**Which of the crystals that contain aluminium has the wanted formation energy?**

Which of 12 crystals that contain aluminium has a formation energy of −1.0175 eV/atom, within 0.0400 eV/atom? We calculate the formation energy with PET-OMat-S in UPET, one candidate at a time. Earlier calculations give the mean nearest-neighbour distance of each candidate:

| candidate | structure | mean nearest-neighbour distance (Å) |
|---|---|---|
| Al5Ga3Au4 | P-42m | 2.62 |
| Al5Ga2InAs2N6 | Imm2 | 2.01 |
| Al5In3Sb8 | Cm | 2.73 |
| Al5GaInAs7 | Cm | 2.49 |
| AlInAs2 | P4/mmm | 2.77 |
| Al5GaN6 | P-6m2 | 1.91 |
| TiAlRh2 | P4/mmm | 2.65 |
| Hf8Al4CN3 | P-3m1 | 2.43 |
| LiAlS2 | I-42d | 2.32 |
| Ti4AlCuSe8 | F-43m | 2.43 |
| GaAl3N4 | Pm | 1.91 |
| Al2Ni | P2_1/m | 2.49 |

Among crystals that contain aluminium, a larger mean nearest-neighbour distance mostly goes with a higher formation energy, according to earlier results. This guides our next pick.

1. We start with LiAlS2, whose formation energy comes out at −1.2968 eV/atom.
2. Too low. A larger mean nearest-neighbour distance should help, so we try Al2Ni (2.49 Å) and get −0.3224 eV/atom.
3. The value is too high. Next comes Hf8Al4CN3, whose mean nearest-neighbour distance of 2.43 Å is smaller, and it gives −1.0117 eV/atom.

That value matches the target, −1.0175 eV/atom, and the search ends after three runs.